For Ba2ScNbO6 (P4/mmm), the task is to tune the share of Ba replaced by Sr until the lattice parameter c is 8.30 Å to within 0.01 Å. The calculations were done with PBE in VASP. For reference, the setup only allows runs at 0, 25, 50, 75 and 100 %.

Starting at 75 %, the result is 8.25 Å.

That falls short of the target. To find the direction, the second run is at 50 %, giving 8.30 Å. This one is inside the tolerance, which ends the search.